This search targets a mean nearest-neighbour distance of 2.892 Å, within 0.001 Å, for HfTe2 (CdI2 type). The variable is the pressure, and rev-vdW-DF2 calculations in CP2K 2026.2 supply each value. Runs are available at 0, 0.5, 1 and 1.5 GPa and at no other settings.

The first run, at 0 GPa, gives 2.898 Å.
The search now has a value that is too high. Because pressure usually brings the atoms closer together, it turns to 0.5 GPa, and this run produces 2.892 Å.
This is within the tolerance of the target value, so the search ends.